The task was to find a crystal with a shear modulus of 13 GPa, within 3 GPa, among 12 crystals that contain phosphorus. Calculations used PET-OMAD-S in UPET, one crystal after another. Earlier calculations gave the mean nearest-neighbour distance of each candidate. The table lists them.

\begin{tabular}{lr}
\hline
candidate & mean nearest-neighbour distance (Å) \\
\hline
K3Cu3P2 (R-3m) & 2.6505 \\
CaPd2P2 (Fmmm) & 2.4674 \\
Mg6AsP3 (R-3m) & 2.5898 \\
ZnSnP2 (I-42d) & 2.4002 \\
Ga3BSbP3 (Pmm2) & 2.2692 \\
AlGaAsP (I2\_12\_12\_1) & 2.3876 \\
AlSb3As3P (Pm) & 2.6158 \\
V2WP3 (P-62c) & 2.3851 \\
AlGaIn4P6 (P1) & 2.4383 \\
Al4BiP3 (Amm2) & 2.4125 \\
Al6P5N (P31m) & 2.1734 \\
Ti2PN (R-3m) & 2.2092 \\
\hline
\end{tabular}

For crystals that contain phosphorus, earlier data linked mean nearest-neighbour distance and shear modulus. A larger mean nearest-neighbour distance mostly came with a lower shear modulus. That guided which candidate we tried.

1. A first calculation on Mg6AsP3 gave a shear modulus of 40 GPa.
2. Too high. The next candidate needed a larger mean nearest-neighbour distance. K3Cu3P2 had 2.6505 Å and gave 12 GPa.

This was the one. It met the target of 13 GPa, and the search ended after two runs.